We searched 8 films that contain bismuth for a minimum direct gap of 2.1 eV (within 0.1 eV). The minimum direct gap of each candidate was computed in turn with PBE in SIESTA.

Each candidate's mean nearest-neighbour distance is already available from earlier calculations, and we list these values here.

| candidate | crystal structure | film | mean nearest-neighbour distance (Å) |
|---|---|---|---|
| Bi2SO2(101) | I4/mmm | 3.7 Å | 2.323 |
| InBi(110) | zinc blende | 9.7 Å | 2.965 |
| Sc2BiBrO4(101) | P4/mmm | 3.6 Å | 2.112 |
| Li3Bi(0001) | – | 8 Å, Li at the surface | 2.750 |
| NaLi2Bi(0001) | – | 8 Å, Na at the surface | 2.870 |
| CaMg2Bi2(11-20) | – | 10 Å, Bi at the surface | 3.001 |
| NaBiTe2(11-20) | R-3m | 9.0 Å | 3.017 |
| Mg3Bi2(11-20) | P-3m1 | 4.7 Å | 2.943 |

Earlier results for films that contain bismuth show that those with a larger mean nearest-neighbour distance mostly have a smaller minimum direct gap, and we use this to guide the choice among them.

1. For Sc2BiBrO4(101), the first candidate, we obtain 2.9 eV.
2. The value lies above the target, so we move to Bi2SO2(101), whose larger mean nearest-neighbour distance of 2.323 Å should help. It gives 2.1 eV.

This meets the target of 2.1 eV within the tolerance, so the search ends with this crystal.